Calculations with PBEsol in VASP are used to find, among 9 crystals that contain aluminium, one whose Debye temperature is 620 K within 10 K. Candidates are taken one at a time.

Values of the mean nearest-neighbour distance for all candidates, obtained in earlier calculations, are collected in the table below.

| candidate | mean nearest-neighbour distance (Å) |
|---|---|
| Al2InN3 (I-4m2) | 1.947 |
| Al3GaIn2As3P3 (Cm) | 2.415 |
| LaY2AlO6 (R3) | 2.060 |
| Al4SbAs3 (Cm) | 2.481 |
| AlGa2As3 (Cm) | 2.453 |
| AlGa2BN4 (P-42m) | 1.741 |
| AlIn2N3 (Immm) | 2.167 |
| Al2GaP3 (Imm2) | 2.362 |
| AlInBi2 (P-4m2) | 2.799 |

Previous work on crystals that contain aluminium shows that a larger mean nearest-neighbour distance usually goes with a lower Debye temperature. Within crystals that contain aluminium, this serves as a guide when choosing which candidate to calculate. For AlGa2As3, the first candidate, the Debye temperature comes out at 346 K. The result is below the target, which points to a crystal with a smaller mean nearest-neighbour distance. Al2InN3, whose mean nearest-neighbour distance is 1.947 Å, gives 616 K. This crystal matches the target within the tolerance and is the one sought.